Calculations with HSE06@PBE in GPAW determine the thickness of a film with (0001) faces at which the ionisation energy of SiO2 (P3_221) comes to 9.613 eV, within 0.006 eV. Before these calculations, each structure was relaxed with PBEsol. Runs can be performed at 5.5, 9.1, 12.7 and 16.4 Å and at no other setting.

At 9.1 Å, the first result is 9.732 eV.

Too high. One run gives no direction, so a second is made at 5.5 Å: 9.612 eV.

The target 9.613 eV is met within the tolerance, which ends the search after two runs.